The task was to find the biaxial strain in the (001) plane that brought the volume per atom of Sr2ZnTeO6 (C2/m) to 12.748 Å³, within 0.020 Å³. Calculations were done with PET-MAD-S 1.6+D3(BJ) in UPET 0.3.1. The search was limited to the settings for which runs were possible, namely -0.75, 0, +0.75 and +1.5 %.

The first run, at +0.75 %, gave 12.616 Å³.
So far the value had been too low. As stretching a crystal usually gives it more volume, the search continued at +1.5 %, where the result was 12.738 Å³.
This met the target of 12.748 Å³ within the tolerance after two runs in total.